At what share of S replaced by Se does the density of ZnCd4S5 (Cm) reach 4.967 g/cm³, within 0.050 g/cm³? Calculations with Stillinger-Weber in LAMMPS answer this. Only 0, 20, 60, 80 and 100 % are open to calculation.

A first calculation at 100 % gives 5.674 g/cm³. The value from the first run is too high. That run used an extreme setting, so every remaining setting lies on one side. We try 80 % next and get 5.512 g/cm³. A straight line through the last two runs reaches the target near 13 %. The nearest available setting is 20 %, which gives 4.942 g/cm³. That is within the tolerance, so no further run is needed. Total: three runs.